### Search over biaxial strain in the (001) plane for a target minimum direct gap of ZrO2 (P4_2/nmc)

For ZrO2 (P4_2/nmc), the question was at which biaxial strain in the (001) plane its minimum direct gap would equal 4.36 eV, within 0.01 eV. It was answered with PBE calculations run in VASP. No runs were possible at settings other than -3.6, -2.4, -1.2 and 0 %.

The first run, at 0 %, gave 4.11 eV.

The value from the first run, made at the edge of the available settings, was too low. This left settings on one side only. −2.4 % came next and gave 4.28 eV.

From the last two runs, a linear estimate placed the target near −3.5 %. The closest setting that could be used was −3.6 %, where the value was 4.36 eV.

That value was close enough to 4.36 eV, and the search stopped there, having taken three runs.